This report tracks a search: we vary the biaxial strain in the (001) plane for InSb (I-4m2) until its Fermi velocity reaches 12.012 ×10⁵ m/s within 0.006 ×10⁵ m/s, calculating with PBE in FLEUR. We relax the crystal structures with PBEsol before these calculations. At present the workflow accepts just the settings -0.8, 0, +0.8 and +1.6 %.

The first run, at +1.6 %, gives 11.821 ×10⁵ m/s. At the outermost setting the first run gives a value that is too low. The remaining candidates all lie on one side, and the next run, with 0 %, gives 12.008 ×10⁵ m/s. The result matches 12.012 ×10⁵ m/s within the tolerance, and the search stops after two runs.